This search aimed to find the thickness of a film with (100) faces that brings the density of states near the Fermi level of TaWN2 (Imm2) to 0.655 states/eV per atom, within 0.030 states/eV per atom. All runs used PBE in VASP. The possible settings were 4.4, 5.8, 7.3 and 8.8 Å, and runs were restricted to these.

Starting at 7.3 Å, we obtained 0.490 states/eV per atom. The value fell short of the target. To find the direction, we added a run at 4.4 Å and obtained 0.889 states/eV per atom. The target was bracketed by 4.4 Å and 7.3 Å. We ran 5.8 Å next, between the two, and obtained 0.639 states/eV per atom. This was close enough to 0.655 states/eV per atom, which ended the search after three runs.